Goal: find among 12 crystals of space group C2/m one with a band gap of 5.244 eV within 0.200 eV. Candidates are calculated one after another using mBJ in VASP. The input structures had been relaxed with r2SCAN first.

Known mean atomic mass of each candidate:

\begin{tabular}{lr}
\hline
candidate & mean atomic mass (u) \\
\hline
GaInCu2O4 & 47 \\
Sn5PbTe6 & 131 \\
Si6GeSnO16 & 26 \\
Al2O3 & 20 \\
Ga2O3 & 37 \\
AlIn2N3 & 50 \\
In2O3 & 56 \\
Sc2AlGa2N5 & 33 \\
Ca6Si2SO & 34 \\
NaLiY2S4 & 42 \\
TaNO & 70 \\
GeSn4PbTe6 & 127 \\
\hline
\end{tabular}

Earlier results for crystals of space group C2/m show a trend. Those with a higher mean atomic mass mostly have a smaller band gap. This guides the choice of the next candidate.

First: Al2O3. Result: 6.609 eV.

The value is too high, so the search moves to a higher mean atomic mass. GaInCu2O4 has 47 u, and its result is 0.892 eV.

A straight line through the last two results puts the target at a mean atomic mass of about 26 u. Si6GeSnO16 comes nearest among those left, at 26 u. It gives 5.259 eV.

With 5.259 eV, Si6GeSnO16 meets the target. Three runs were needed.